The aim is to establish, by PBE calculations in GPAW 26.7.0, the strain along [1-100] under uniaxial stress at which the minimum direct gap of AlN (wurtzite) equals 3.82 eV to within 0.01 eV. For this study, calculations are possible at -1.2, 0, +1.2 and +2.4 % and at no other setting.

The first run, at +1.2 %, gives 3.91 eV.

The result exceeds the target, but one run cannot show the trend. A second run at 0 % gives 4.00 eV.

A straight line through the last two runs suggests +2.4 %. The nearest setting that can be used is +2.4 %, giving 3.82 eV.

That lies within tolerance, and no further runs are needed.